At which strain along [100] under uniaxial stress does the transverse strain of CsLuC2O6 (C2/c) come to 0.42 %, within 0.07 %? We settle this by calculations with PET-OMat-S in UPET. Calculations are available only at the following settings: -2, -1, +1 and +2 %.

The first run, at +1 %, gives −0.35 %. The value so far is too low. Since a crystal that is stretched in one direction usually shrinks across it, the next setting to try is −1 %, which gives 0.38 %. This is close enough to 0.42 % to end the search, which took two runs in total.